Finding the share of N replaced by P that gives Sc2AlGa3N6 (P31m) the mean nearest-neighbour distance I want

The aim is to locate the share of N replaced by P for which the mean nearest-neighbour distance of Sc2AlGa3N6 (P31m) comes to 2.3987 Å within 0.0200 Å, using MACE-MPA-0 in MACE. The choice is restricted to 0, 16.7, 50, 83.3 and 100 %, since those are the only settings at which runs can be made.

Starting at 16.7 %, the calculation yields 2.0070 Å. This falls short of the target, but one point alone does not tell the direction, so the next run is at 83.3 %. It gives 2.2564 Å.

The change was in the right direction, though not enough of it, so the next run continues to 100 %. The result is 2.4112 Å. This is close enough to the target of 2.3987 Å, and the search ends after three runs. Between the runs, an interpolation puts the exact value of 2.3987 Å at roughly 98.7 %.